This part of the data set records a search for the pressure that brings the band gap of Mg4ZnCdO6 (P2/m) to 2.91 eV, to within 0.02 eV, using calculations with PBEsol in GPAW 26.7.0. Calculations in this data set can be run only at 0, 4, 8, 12 and 16 GPa, and no intermediate settings are available.

A first calculation at 12 GPa returns 2.79 eV. The value is below the target. Since one run alone does not tell in which direction to go, a second one follows at 8 GPa, giving 2.68 eV. A straight line through the last two runs reaches the target at about 16.4 GPa. The nearest available setting is 16 GPa, and the run there gives 2.90 eV. As this lies within the tolerance of the target, the search ended at this point.